### Crystals of space group Cm: looking for a suitable bulk modulus

Here is the search for a bulk modulus of 43 GPa, within 7 GPa, among 10 crystals of space group Cm. The bulk modulus was calculated for one candidate at a time, with SevenNet-0 in SevenNet 0.13.0.

From earlier calculations, the mean nearest-neighbour distance of each candidate is as follows:

| candidate | mean nearest-neighbour distance (Å) |
|---|---|
| AsP2N5 | 1.696 |
| Lu2HfSiO7 | 1.854 |
| Al4AsP3 | 2.390 |
| Si5Sn7 | 2.550 |
| Ga3InSb2P2 | 2.490 |
| Zn6CdHgSe8 | 2.508 |
| HfTa2Nb3N6 | 2.180 |
| Nb3W3C2N4 | 2.158 |
| TiCu4GeSe6 | 2.409 |
| Al3GaS6 | 2.308 |

Past results for crystals of space group Cm show the mean nearest-neighbour distance and bulk modulus moving in opposite directions for the most part, with a larger mean nearest-neighbour distance generally meaning a lower bulk modulus. That shaped the order of the search.

The search began with Al4AsP3, giving 86 GPa. Since the result is above the target, I picked Si5Sn7, whose mean nearest-neighbour distance is larger, at 2.550 Å. It came out at 49 GPa. So this is the crystal in question, and the search ended after two runs.